## Finding a crystal with a given bulk modulus among crystals of three elements

We want a crystal among 12 crystals of three elements whose bulk modulus is 98 GPa to within 7 GPa. Each candidate is calculated separately with PBEsol in the unnamed plane-wave code.

The table lists the volume per atom of each candidate, taken from earlier calculations.

| candidate | volume per atom (Å³) |
|---|---|
| AlCu5Hg2 (I4/mmm) | 13.9 |
| Al2TeC (R3m) | 19.0 |
| GaInTe5 (I-4) | 31.7 |
| AlFeCo2 (Heusler) | 11.1 |
| MgHg4Se5 (I-4m2) | 28.3 |
| Ga2In3N5 (Imm2) | 13.7 |
| Ga3AlAs4 (P-4m2) | 22.7 |
| Sc4AlN5 (R-3m) | 10.6 |
| TiSF2 (P4/mmm) | 17.3 |
| Ta2SiC (Pmm2) | 14.2 |
| ThVB4 (Cmmm) | 10.7 |
| VFeBi (half-Heusler) | 16.7 |

Earlier results for crystals of three elements show that those with a larger volume per atom mostly have a lower bulk modulus. This guides the choice. We begin with AlFeCo2. Its bulk modulus comes out as 209 GPa. To bring the value down, the next choice has a larger volume per atom: Ga3AlAs4, with 22.7 Å³, giving 70 GPa. By a linear estimate, the target corresponds to a volume per atom of about 20.4 Å³. The next candidate is Al2TeC, nearest at 19.0 Å³, which gives 66 GPa. The result for Al2TeC moved away from the target, against the rule of thumb, so the volume per atom is not all that counts. The search continues. To raise the value, the next choice has a smaller volume per atom: VFeBi, with 16.7 Å³, giving 156 GPa. A straight line through the last two results puts the target at a volume per atom of about 18.2 Å³. Of the remaining candidates, TiSF2 comes nearest (17.3 Å³) and gives 102 GPa. This crystal is the match, and the search concludes.